Setting the band gap of RbCl (rock salt) through the choice of pressure

Using GPAW with MS2, we change the pressure for RbCl (rock salt) until its band gap lies within 0.010 eV of 5.864 eV. Only 0, 0.5, 1 and 1.5 GPa are available as settings for the runs.

The run at 0 GPa comes first and returns 5.599 eV. The first run used an end setting of the range and its result was too low, so only settings on one side remain. The next is 1 GPa, which gives 5.781 eV. The linear estimate from the last two runs is about 1.46 GPa, so the next run is at 1.5 GPa, the closest available setting: 5.862 eV. The result is close enough to 5.864 eV, and the search ends here.